## Tuning SrCuO2 (Cmcm) to a chosen lattice parameter c by varying the share of Sr replaced by Ba

This search asks which share of Sr replaced by Ba gives SrCuO2 (Cmcm) a lattice parameter c of 8.55 Å, within 0.01 Å. The calculations are done with MACE-MPA-0 in MACE. Runs can be done at 0, 25, 50, 75 and 100 %, but not at any setting in between or beyond.

A first calculation at 100 % yields 8.59 Å. The first run used the setting at one end of the range, and its value came out too high. That leaves only settings on one side, so the next run uses 50 %. It gives 8.48 Å. Drawing a straight line through the last two points puts the target near 82 %, so we run at 75 %, the closest setting available, and get 8.54 Å. That is close enough to the target of 8.55 Å, so the search ends after three runs.